## Screening crystals of three elements for a target mean nearest-neighbour distance

To find which of 16 crystals of three elements reaches a mean nearest-neighbour distance of 2.4599 Å within 0.0100 Å, candidates are calculated in turn with EAM in LAMMPS. For all candidates, the mean atomic mass is known in advance, as shown below.

```
candidate          mean atomic mass (u)
Fe2Co3Ni2 (I4mm)                   58.0
Fe4CoNi2 (R-3m)                    57.1
Co4Ag3Pd (R-3m)                    83.2
Cu2Ag3Au3 (P-4m2)                 130.2
Co6Ni5Cu (P3m1)                    59.2
Fe3CoNi3 (Imm2)                    57.5
FeCo2Ni4 (R-3m)                    58.4
Cu2AgPt (P4/mmm)                  107.5
FeNiPt2 (Cmmm)                    126.2
Fe6NiCu (P4/mmm)                   57.2
Co2Cu4Ag (C2/m)                    68.6
Co2PdPt (Pmmm)                    104.8
Ti2Cu2Ag (R3m)                     66.1
Fe7Co4Ni3 (P4mm)                   57.3
CoNi6Pd (P4/mmm)                   64.7
FeCoPt (P3m1)                     103.3
```

The search is guided by a trend seen in earlier results for crystals of three elements, where a higher mean atomic mass mostly comes with a larger mean nearest-neighbour distance.

1. We begin with FeNiPt2, for which the calculation gives 2.5985 Å.
2. Since the last result is too high, FeCoPt is chosen next for its lower mean atomic mass of 103.3 u. The calculation gives 2.5282 Å.
3. Joining the last two results with a straight line points to a mean atomic mass of about 81.1 u. Among those still untried, Co4Ag3Pd (83.2 u) is nearest, and its result is 2.6962 Å.
4. Against the rule of thumb, Co4Ag3Pd gave a value further from the target. The mean atomic mass alone does not decide the outcome, and the search goes on. To bring the value down toward the target, we move to a lower mean atomic mass with Fe6NiCu, whose mean atomic mass is 57.2 u. Its result is 2.4824 Å.
5. The value is above the target. The next candidate therefore has a lower mean atomic mass: Fe4CoNi2, at 57.1 u, gives 2.4586 Å.

This crystal meets the requirement, and the search is complete after five runs.